# Search among crystals that contain titanium for a target elastic constant C33

Which of 8 crystals that contain titanium has an elastic constant C33 of 397.0 GPa, within 6.0 GPa? The elastic constant C33 is calculated for one candidate at a time, with PET-OMat-S in UPET 0.3.1. For each candidate, the formation energy had already been calculated. These values are collected in the table below.

\begin{tabular}{lr}
\hline
candidate & formation energy (eV/atom) \\
\hline
TiAl2Cu (R3m) & -0.088 \\
TiCoRuW (P4mm) & -0.183 \\
TiTa2CN2 (P-3m1) & -1.129 \\
Ti2Al9Ni2Cu2 (P3m1) & -0.285 \\
TiNbWC2 (R3m) & -0.503 \\
TiSiSnC (P3m1) & 0.557 \\
TiNiPd2Ge2 (P-6m2) & -0.353 \\
TiAlC2 (R-3m) & -0.106 \\
\hline
\end{tabular}

In the earlier results for crystals that contain titanium, the elastic constant C33 was mostly lower for crystals whose formation energy is higher. This trend guided the order in which candidates were examined. The calculation for the first candidate, TiSiSnC, yields 239.9 GPa. With the result too low, TiNiPd2Ge2 is taken next, as its formation energy of −0.353 eV/atom is lower. It gives 276.9 GPa. Since the value is too low, a candidate with a lower formation energy is chosen. TiTa2CN2 (−1.129 eV/atom) gives 398.4 GPa. The target 397.0 GPa is thereby met, so this crystal was taken as the one looked for.